Which of 10 crystals of four elements has a formation energy of −0.44 eV/atom, give or take 0.03 eV/atom? To answer this, we calculate the formation energy of one candidate after another, using PET-OMAD-S in UPET. Earlier calculations already give the volume per atom for each candidate, as listed in the following table.

| candidate | structure | volume per atom (Å³) |
|---|---|---|
| Zn2Pb2TeSe3 | Pm | 27.966 |
| ScZr3B2C4 | Amm2 | 11.595 |
| Ta2NbCN2 | Pm | 11.494 |
| GaIn3Bi2As2 | R3m | 31.353 |
| AlGa3P3N | R3m | 17.550 |
| ZnPbTeSe | P3m1 | 31.552 |
| Y3ZnTlP4 | P-43m | 28.991 |
| Y2InPdSn4 | P4/mmm | 22.854 |
| Ti3Ta2Nb2N7 | R3m | 9.991 |
| TaNb2WP4 | R3m | 15.880 |

Among crystals of four elements, earlier results show that the formation energy is mostly higher when the volume per atom is larger, which gives us a sensible order in which to test the candidates.

1. As a first candidate we take GaIn3Bi2As2, which gives −0.04 eV/atom.
2. Too high. A crystal with a smaller volume per atom should bring us closer, so we try Y2InPdSn4 with 22.854 Å³, which gives −0.62 eV/atom.
3. A straight line through the last two results puts the target at a volume per atom of about 25.492 Å³. Nearest remaining: Zn2Pb2TeSe3 (27.966 Å³), which gives −0.46 eV/atom.

With this result the search is over, because this crystal is the one being sought.